We look for the strain along [001] under uniaxial stress at which Bi2SeO2 (I4/mmm) has a uniaxial stress of -0.71 GPa (to within 0.20 GPa), using PBE in Quantum ESPRESSO. Runs can be performed at -1.5, -0.75, +0.75 and +1.5 %, but not at any intermediate setting.

We start at +0.75 %, which gives 0.74 GPa.

Given that more stretching needs more tensile stress, we step from a result that is too high to -1.5 %. There we find -1.53 GPa.

Fitting a straight line to the last two runs gives about -0.69 %. Running at -0.75 %, the nearest setting, yields -0.75 GPa.

The run at -0.75 % gives -0.75 GPa and meets the target, so the search ends after three runs.

For reference, all of these runs are collected below in the order they were carried out.

```
strain (%)	uniaxial stress (GPa)
0.75	0.74
-1.5	-1.53
-0.75	-0.75
```